Runs with PET-OMat-S in UPET 0.3.1 were used to locate the share of Sb replaced by As at which the transverse speed of sound of GaIn4Sb5 (Imm2) equals 2.03 km/s to within 0.01 km/s. We can run the calculations at 40, 60, 80 and 100 % and at no other setting.

The first run is at 100 % and gives 2.26 km/s.
The first result, taken at the outermost setting, exceeded the target. The search can only move one way from there, so 60 % followed, giving 2.11 km/s.
A straight line through the last two runs reaches the target at about 39 %. The nearest available setting is 40 %, which gives 2.03 km/s.
That is within the tolerance, so the search stops here.

The table below lists every run from the steps above in chronological order.

```
share replaced (%)  transverse speed of sound (km/s)
100                                             2.26
60                                              2.11
40                                              2.03
```